**Finding the thickness of a film with (001) faces that gives MgO (rock salt) a chosen electron affinity**

At which thickness of a film with (001) faces does the electron affinity of MgO (rock salt) reach 1.28 eV, within 0.01 eV? This section answers the question with HSE06@PBE calculations in GPAW. Note the two steps: the structures were relaxed with LDA, and the properties were calculated afterwards with a different method. You may choose only among 4.2, 6.2, 8.3 and 10.4 Å, since no other settings can be run.

The search begins with a run at 6.2 Å, which gives 1.37 eV. The value is above the target. With only one run, the direction is not yet known, so we try 8.3 Å next, which gives 1.28 eV. That is close enough to 1.28 eV, and no further runs are needed.